### Screening of crystals of four elements by maximum zone-centre phonon frequency without LO shift

This section looks for a maximum zone-centre phonon frequency without LO shift of 191.94 cm⁻¹, to within 30.00 cm⁻¹, among 12 crystals of four elements. The maximum zone-centre phonon frequency without LO shift of each candidate is computed separately with PBEsol in the unnamed code. The table below lists the volume per atom of each candidate from earlier calculations.

```
candidate   structure  volume per atom (Å³)
Tl2CuAgTe4        I-4                 32.33
Ti2VWO8          Cmmm                 10.49
ZrAlWC         P6_3mc                 14.69
Mg2GaAuS4       I-42m                 21.56
ScZnCuSe3          Cm                 23.18
CdPbSeS        P4/mmm                 24.18
YNbCd2O6        Fm-3m                 13.93
AlGaCu2Se4        I-4                 21.37
NaTi2BiO6          R3                 11.62
Li2MgZrO4       I-4m2                  9.86
W2MoSi4Ge2       Fmm2                 13.85
LuMg2TaO6      P4/mmm                 13.36
```

Since earlier results for crystals of four elements mostly pair a larger volume per atom with a lower maximum zone-centre phonon frequency without LO shift, the candidates are chosen accordingly.

1. Starting with AlGaCu2Se4, the result is 342.20 cm⁻¹.
2. This is too high, so a crystal with a larger volume per atom is next: CdPbSeS, with a volume per atom of 24.18 Å³. It gives 172.55 cm⁻¹.

With a result inside the tolerance, this is the crystal sought, found after two runs.